### On the biaxial strain in the (0001) plane required for a prescribed strain normal to the plane of HfCd2 (P6_3/mmc)

The aim is to identify the biaxial strain in the (0001) plane for which HfCd2 (P6_3/mmc) exhibits a strain normal to the plane of 0.8 % within 0.2 %. The calculations employ PBE as implemented in CP2K. In the present work, only the settings -2, -1, +1 and +2 % were accessible to calculation.

A first calculation is made at -2 %, giving 1.5 %.

The current value is too high. As a crystal that is stretched in a plane usually gets thinner across it, the appropriate next setting is -1 %, for which the calculation returned 0.7 %.

With this result inside the tolerance, the search is complete after two runs in total.